This section searches for the pressure that gives TiNbCu2 (Pmm2) a lattice parameter c of 4.59 Å, with a tolerance of 0.01 Å. All runs use PBE, as implemented in GPAW 26.7.0. Calculations are available only at 0, 2, 4 and 8 GPa.

A first calculation at 0 GPa gives 4.69 Å. Given that pressure usually shortens the lattice parameters and that the present value is too high, the next run uses 2 GPa. Its result is 4.67 Å. From a linear estimate through the last two points, the target lies at about 10.0 GPa. The run at the nearest available setting, 8 GPa, gives 4.59 Å. The target value 4.59 Å is reached within the tolerance, which ends the search.